We search 16 crystals that contain nitrogen for one whose mean nearest-neighbour distance equals 2.27 Å within 0.02 Å. Each candidate requires a calculation with PBEsol, carried out in VASP.

The mean atomic mass is already known for each candidate and is listed below.

```
candidate,mean atomic mass (u)
YScInN3 (I4mm),48.45
Sr2HfSnN4 (C2/m),66.06
Nb2Si2CN (P4mm),44.67
ZrNbN (P3m1),66.05
ZrHfCN (I-4m2),73.93
Y2ScAlN4 (C2/m),38.22
HfSi2GeSn2N8 (Pm),46.91
Y2TiAlN4 (P-42m),38.59
Ni3N4 (Fd-3m),33.16
HfTi2CN2 (P3m1),52.37
Ga5Sb4N (I-4),84.97
GaB2AsN2 (P3m1),32.38
Al2Ga3InN6 (Cm),38.50
Y2Br3N (Ibam),71.92
HfTiTaNbN4 (P2),69.53
In5BN6 (R3),55.75
```

In earlier results for crystals that contain nitrogen, the mean atomic mass and the mean nearest-neighbour distance mostly rise together: a higher mean atomic mass goes with a larger mean nearest-neighbour distance. This is used to select the next candidate.

1. We begin with HfTiTaNbN4, which gives 2.16 Å.
2. Too low. We move to a higher mean atomic mass and take ZrHfCN, whose mean atomic mass is 73.93 u. The result is 2.28 Å.

This agrees with the target of 2.27 Å within the tolerance, which identifies the crystal sought after two runs.